For SrRuO3 (cubic perovskite), the aim is a volume per atom of 11.805 Å³, within 0.030 Å³. The pressure is varied, and each setting is calculated with PBEsol in Quantum ESPRESSO. The accessible settings are limited to 0, 2.5, 5 and 10 GPa.

The first setting tried is 0 GPa. It gives 11.945 Å³. The value so far is too high. It is known that pressure lowers the volume per atom. The next run therefore uses 2.5 GPa, which gives 11.796 Å³. The target of 11.805 Å³ is thus met within the tolerance. The search ends after two runs.